Target: an effective hole mass of 1.3 mₑ, with a tolerance of 0.1 mₑ. Candidates: 11 crystals that contain calcium. Each is calculated in turn with PBEsol in VASP.

We start from the band gap of each candidate, known from earlier calculations:

```
candidate      structure  band gap (eV)
BaSrCa2Sb2O         Imm2            0.6
CaMg2ZnCd2Se6         Cm            1.4
SrCaH4            Pmc2_1            2.8
CaMgPb2P4         P222_1            0.5
Ca3Li3SbAsP          P-6            1.0
CaMgC4              Cmmm            1.7
Ca2NiMoO6          Fm-3m            0.5
CaY2Te2Se2          P2/m            0.8
SrCaTi2O6           P4mm            1.8
CsCaI3              Pnma            3.4
Ca2MgC3N6           C2/m            3.6
```

The choice is guided by earlier results for crystals that contain calcium, where a larger band gap mostly went along with a larger effective hole mass.

First up is Ca2NiMoO6, which gives 0.6 mₑ. That's too low, so next is a crystal with a larger band gap: CaMgC4, at 1.7 eV. It gives 1.3 mₑ. That matches the target within the tolerance. This crystal is the one we were looking for.